Sought: the strain along [001] under uniaxial stress that brings the transverse strain of Ga2Au (antifluorite) to -0.529 %, within 0.100 %. Each run uses PBEsol in the unnamed code. Runs are restricted to -2.4, -1.2, +1.2 and +2.4 %, and the search is confined to these settings.

The first run, at -1.2 %, gives 0.544 %.

It is known that a crystal that is stretched in one direction usually shrinks across it. Because the current value is too high, the next run used +1.2 % and obtained -0.557 %.

This is within the tolerance. The search is complete after two runs.

An exact -0.529 % would lie at roughly +1.14 %, interpolating between the runs.